This part searches for a value of the biaxial strain in the (001) plane that brings the in-plane stress of Ti3CoRuMo (P4mm) to −1.7 GPa. Results within 0.4 GPa count as a match. The method is PBE, and the program is VASP 6.6.1. The set of possible settings is -1, -0.5, +0.5 and +1 %, and no others can be run.

The first calculation is at −1 %. The result is −3.8 GPa. So far the result is too low. Since more stretching needs more tensile stress, the next setting should be −0.5 %. The run with −0.5 % gives −1.9 GPa. This value is close enough to −1.7 GPa. No further runs are needed.